**Tuning the volume per atom of GdVO4 (I4_1/amd) by biaxial strain in the (110) plane**

At what biaxial strain in the (110) plane does GdVO4 (I4_1/amd) have a volume per atom of 14.412 Å³, to within 0.020 Å³? I find out with calculations in UPET, using PET-OMat-S. The available settings are limited to -2, -1, 0, +1 and +2 %. No other settings can be run.

At 0 % the result is 14.240 Å³. So far the result is too low. It is known that stretching a crystal usually gives it more volume. This points me to +2 %, and that run gives 14.426 Å³. This meets the target of 14.412 Å³ within the tolerance, so no further run is needed. If I interpolate between the runs, exactly 14.412 Å³ falls at roughly +1.85 %.